For CoSbS (Pmn2_1), we look for the pressure that brings the lattice parameter b to 4.835 Å, within 0.004 Å. Each run uses PBEsol in CP2K. The runs are limited to 0, 2.5, 5 and 7.5 GPa, and nothing in between.

We begin with 0 GPa, which gives 4.865 Å. Right now we are too high. Here the physics helps: pressure usually shortens the lattice parameters. That points us to 5 GPa, which gives 4.806 Å. Fitting a straight line to the last two results, we land at roughly 2.5 GPa. The closest setting is 2.5 GPa, and there we get 4.835 Å. Close enough: the result sits within the tolerance, so the search ends here.

The table below lists every run from above, in the order we ran them.

| pressure (GPa) | b (Å) |
|---|---|
| 0 | 4.865 |
| 5 | 4.806 |
| 2.5 | 4.835 |